I want the biaxial strain in the (100) plane at which Zr3HfC2N2 (Cm) has a strain normal to the plane of 0.5 %, to within 0.1 %. The runs are PBE calculations in SIESTA 5.4.2. The settings available to me are -1.5, -0.75, +0.75 and +1.5 %, and no others.

Run 1, at +0.75 %, gives −0.4 %.

The last result is too low, and a crystal that is stretched in a plane usually gets thinner across it. I therefore chose −0.75 % as the next setting. Result: 0.4 %.

This is close enough to 0.5 %, and the search ends.